**Finding a crystal with a given electron affinity among single layers that contain selenium**

The aim is to find which of 10 single layers that contain selenium has an electron affinity of 4.73 eV, within 0.05 eV. The electron affinity is calculated with HSE06@PBE in GPAW 26.7.0, one candidate at a time. Before these calculations, all structures were relaxed with PBEsol. The table below gives the band gap of each candidate, taken from earlier calculations.

| candidate | band gap (eV) |
|---|---|
| Zr2Se3S | 1.64 |
| Bi2Sb2TeSe5 | 1.09 |
| TaHgSeS2 | 2.42 |
| Hf2SeS3 | 1.65 |
| NbHgSeS2 | 2.25 |
| ZrHf2Se4S2 | 1.40 |
| MgIn2Se4 | 1.66 |
| CdSe | 1.03 |
| As2Se2S | 2.26 |
| TaNbSe2S2I4 | 2.15 |

The search is guided by a trend seen in earlier results for single layers that contain selenium, where a larger band gap mostly comes with a smaller electron affinity. The first candidate is ZrHf2Se4S2, and its electron affinity comes out as 4.67 eV. The value is below the target. The next candidate therefore has a smaller band gap: Bi2Sb2TeSe5, at 1.09 eV, gives 4.72 eV. The result falls within the tolerance, so this crystal is the one sought, found after two runs.